**Screening crystals that contain sulfur for a target maximum lasting d-shell moment**

The search covers 11 crystals that contain sulfur and stops at one whose maximum lasting d-shell moment is 0.04 μB, within 0.01 μB. Calculations use PBEsol+DMFT in w2dynamics 1.1.5 on the bands of Quantum ESPRESSO 7.5, one candidate per run. These calculations start from structures relaxed with another method, r2SCAN. The DMFT results are for the paramagnetic state at 600 K.

Values of the maximum instantaneous d-shell moment, known from earlier calculations, are available for every candidate:

```
candidate,structure,max. instantaneous moment of a d shell (μB)
NbS,rock salt,1.77
NiWS4,P2/c,0.99
TiZnCu2Se2S2,Ama2,1.53
Cu3SbS4,Pmm2,0.37
HfTiS2,Imm2,1.58
Ti2S,P6_3/mmc,1.62
CuS,zinc blende,0.56
BaSrNi2S6,P-3m1,1.10
Sr2FeCuSO3,P4/nmm,4.68
NbS,WC type,1.72
Cu3SbS4,Amm2,0.37
```

Earlier results for crystals that contain sulfur show that those with a larger maximum instantaneous d-shell moment mostly have a larger maximum lasting d-shell moment. The search uses this to choose the next candidate.

The first run, for NbS (WC type), yields a maximum lasting d-shell moment of 0.11 μB. The result lies above the target. Next is HfTiS2, whose maximum instantaneous d-shell moment of 1.58 μB is smaller, and the calculation gives 0.08 μB. With the value too high, TiZnCu2Se2S2 follows, with a smaller maximum instantaneous d-shell moment of 1.53 μB. It yields 0.37 μB. The rule of thumb fails for TiZnCu2Se2S2, whose result is further from the target. Other factors besides maximum instantaneous d-shell moment play a part, and the search continues. Since the value is above the target, a crystal with a smaller maximum instantaneous d-shell moment is chosen next. This is BaSrNi2S6, at 1.10 μB, and it gives 0.05 μB. With this value inside the tolerance, the crystal is the one sought, and the workflow finishes after four runs.